At which strain along [100] under uniaxial stress does the mean nearest-neighbour distance of Ti2W5 (Fmmm) reach 2.7174 Å, within 0.0007 Å? Calculations with PBEsol in VASP 6.6.1 are used to find out. Runs can be done only at -1, 0, +1 and +2 %, and at no other settings.

First up is 0 %, giving 2.7152 Å. The current value is too low. It is known that stretching a crystal usually moves its atoms apart, so +2 % is the sensible next setting. It gives 2.7228 Å.

Using a straight line through the two latest runs, the estimate is about +0.6 %. The nearest setting available is +1 %. Result: 2.7188 Å. The search ends without a match. The target of 2.7174 Å falls between the results for the neighbouring settings 0 % and +1 %, and both miss the tolerance. +1 % comes closest with 2.7188 Å. Interpolating linearly puts the target at roughly +0.6 %.

For reference, the runs described so far are collected below in the order in which they were made.

```
strain (%),mean nearest-neighbour distance (Å)
0,2.7152
2,2.7228
1,2.7188
```